At which biaxial strain in the (001) plane does the minimum direct gap of Ga2AsP (P-4m2) reach 1.078 eV, within 0.010 eV? Calculations with PBEsol in VASP answer this. The calculations can be done at -4.5, -3, -1.5 and 0 % only.

The first run, at 0 %, gives 1.046 eV. The search started from an extreme setting. That run gave a value that was too low. All remaining settings therefore lie on one side. The next choice was -3 %, which gave 1.170 eV. The results at -3 % and 0 % lie on either side of the target. The next setting, -1.5 %, lies between them. It gives 1.112 eV. No setting meets the target of 1.078 eV. It falls between the results for -1.5 % and 0 %, which are neighbours. Both miss the tolerance. 0 % comes closest, at 1.046 eV. Linear interpolation places the target near -0.7 %.

The runs are collected below in the order in which they were done.

```json
[
  {"strain (%)": 0, "minimum direct gap (eV)": 1.046},
  {"strain (%)": -3, "minimum direct gap (eV)": 1.170},
  {"strain (%)": -1.5, "minimum direct gap (eV)": 1.112}
]
```